Which of 12 crystals that contain nitrogen has a band gap of 3.82 eV, within 0.10 eV? The band gap is computed one candidate at a time with WC in SIESTA. Candidates and their known mean atomic mass:

| candidate | structure | mean atomic mass (u) |
|---|---|---|
| Si3Ge3N8 | Pm | 30 |
| ScAlN2 | C2/m | 25 |
| Sc3GaN4 | Pmm2 | 33 |
| ZrMo3N4 | P2/m | 54 |
| Sc2AlInN4 | P3m1 | 36 |
| Li2CN2 | I4/mmm | 11 |
| Sc4AlGa3N8 | Cm | 33 |
| Hf3Ti4N7 | C2/m | 59 |
| HfV3N4 | Pm-3m | 48 |
| Al3As2N | Imm2 | 41 |
| Hf2MoN3 | P-3m1 | 82 |
| Sc2GaN3 | Immm | 34 |

Going by past results for crystals that contain nitrogen, those with a higher mean atomic mass mostly show a smaller band gap, and the candidate is chosen accordingly.

1. Starting with ZrMo3N4: 0.00 eV.
2. Too low. A lower mean atomic mass should help, so the next candidate is Li2CN2, with a mean atomic mass of 11 u. It gives 3.87 eV.

It matches 3.82 eV, which ends the search after two runs.